Strain along [110] under uniaxial stress as a means of setting the minimum direct gap of PbTiO3 (P4mm)

Using Quantum ESPRESSO at the PBEsol level, we search for the strain along [110] under uniaxial stress at which PbTiO3 (P4mm) attains a minimum direct gap of 2.33 eV, to within 0.02 eV. The settings considered here are limited to -0.75, 0, +0.75 and +1.5 %.

An initial run at +0.75 % yields 2.21 eV. As the result lies below the target and the direction of change is not yet known, a second calculation is carried out at 0 %. It gives 2.34 eV. The result agrees with 2.33 eV to within the tolerance, so the search ends here, after two runs in total. Interpolating between the calculated points, the target of 2.33 eV itself would be attained at about +0.058 %.